## Search among crystals of space group R-3 that contain oxygen for a target density

Target: a density of 6.6 g/cm³, within 0.2 g/cm³. Candidates: 14 crystals of space group R-3 that contain oxygen. Each is calculated with r2SCAN in VASP, one at a time.

The table below gives the known mean atomic mass for each candidate.

```
candidate  mean atomic mass (u)
HfCdO3                       68
BiSbO3                       76
NiSnO3                       45
TaNbAg2O6                    59
TiNiO3                       31
Na2WSnO6                     44
Lu4Ti3O12                    54
CaPbC2O6                     37
CsAlC2O6                     28
Ba2LaRuO6                    61
MgTiO3                       24
YScO3                        36
TiFeBi2O6                    62
NaSbO3                       39
```

For crystals of space group R-3 that contain oxygen, a higher mean atomic mass mostly goes with a higher density. The choice of candidate follows this.

YScO3 is calculated first. The density is 4.6 g/cm³. The result falls short of the target. We move to Lu4Ti3O12, with a higher mean atomic mass of 54 u, and get 8.1 g/cm³. Linear estimate: a mean atomic mass of about 46 u. Nearest candidate left: NiSnO3, with 45 u. Result: 6.7 g/cm³. This meets the target of 6.6 g/cm³. The search ends here.